We want to find the biaxial strain in the (001) plane at which KNi2Se2 (I4/mmm) has a mean nearest-neighbour distance of 2.543 Å, to within 0.001 Å, using AM05 in VASP 6.6.1. The settings open to us are -2, -1, 0, +1 and +2 %, and no runs are possible in between.

At +1 %, the first calculation yields 2.551 Å. Our current value is too high. Physics points the way here: stretching a crystal usually moves its atoms apart. Following that, we moved to 0 % and obtained 2.547 Å. The linear estimate from the last two runs is about -1.0 %. The closest setting we can use is -1 %, which yields 2.543 Å. This meets the tolerance, and the search is finished.